Search among crystals of space group Pmmm for a target density of states near the Fermi level

It is to be determined which of 15 crystals of space group Pmmm reaches a density of states near the Fermi level of 0.18 states/eV per atom, with a tolerance of 0.04 states/eV per atom. The calculations are run one candidate at a time in SIESTA 5.4.2, with WC.

The volume per atom of each candidate, known from earlier calculations, is listed in the table below.

```
candidate,volume per atom (Å³)
NiCuRu2,12.3
NiRhRu2,12.9
FeCoNiPt,12.0
HfRu2W,15.7
Ti3TaSi4,14.6
ZrTi2MoSi4,15.2
Ni3Pt,11.8
ZrTi2NbSi4,15.5
FeNi3,10.7
ZrTi3Si4,15.2
FeCo3,10.7
ZrTi2TaSi4,15.5
TiTaSiGe,15.6
Cd2Sn2TeS3,23.8
ZrVPd2Si4,14.4
```

Earlier results for crystals of space group Pmmm show that those with a larger volume per atom mostly have a lower density of states near the Fermi level. This was used to guide the choice of candidates.

The first candidate is ZrTi3Si4, for which 0.56 states/eV per atom is obtained. The result is above the target. HfRu2W, whose volume per atom is larger (15.7 Å³), is calculated next, and 1.02 states/eV per atom is obtained. The result for HfRu2W moved away from the target, against the rule of thumb, so the volume per atom is not all that counts. The search is continued. Since the value is too high, a larger volume per atom is looked for. Cd2Sn2TeS3 (23.8 Å³) is chosen and gives 0.20 states/eV per atom. The target of 0.18 states/eV per atom is met within the tolerance, so this crystal is the one that was looked for.